The target is a degree of spin polarisation near the Fermi level of 42 %, with a tolerance of 2 %, among 8 crystals of space group Cmmm. Each candidate is calculated in turn with r2SCAN in VASP.

Listed below is the mean nearest-neighbour distance of the candidates, as found in earlier calculations.

| candidate | mean nearest-neighbour distance (Å) |
|---|---|
| AlInFe4B4 | 2.021 |
| VSnS4 | 2.408 |
| BaCr3O4 | 2.100 |
| Fe4Co3Ni | 2.455 |
| BaNi3O4 | 1.977 |
| ZnFe5 | 2.475 |
| Fe4Co3Pd | 2.468 |
| Fe4Co3Pt | 2.465 |

Among crystals of space group Cmmm, a larger mean nearest-neighbour distance has mostly gone with a lower degree of spin polarisation near the Fermi level in earlier results, and the search uses this as a guide.

A first calculation for VSnS4 yields a degree of spin polarisation near the Fermi level of 74 %. The result exceeds the target. Moving to a larger mean nearest-neighbour distance, the next candidate is ZnFe5 (2.475 Å), which gives 39 %. Drawing a straight line through the last two points, the target lies near a mean nearest-neighbour distance of 2.469 Å. The closest candidate left is Fe4Co3Pd, at 2.468 Å, with a result of 63 %. Outcome of the search: no match. From the guiding rule and the results so far, the mean nearest-neighbour distance sought is between 2.468 Å and 2.475 Å. Among the candidates that remain untried, none has a value in this range. Of all the computed crystals, ZnFe5 came closest, at 39 %.